The aim is the strain along [110] under uniaxial stress at which Ba2ZrSnO6 (P4/mmm) has a minimum direct gap of 3.43 eV (tolerance 0.02 eV). Runs were done with PBEsol in VASP 6.6.1. Only -2, -1, 0, +1 and +2 % can be run, and nothing in between.

A first run at -2 % yields 3.66 eV. Result of the first run is too high, and it was taken at the outermost setting. The search therefore continues on the only side left, with -1 %, giving 3.57 eV.

From a linear estimate the target lies at about +0.6 %, so next is +1 %, the closest available. It gives 3.42 eV. The target was 3.43 eV, and this result is within the tolerance, which ends the search.

Below is the complete record of runs, in chronological order.

```
strain (%),minimum direct gap (eV)
-2,3.66
-1,3.57
1,3.42
```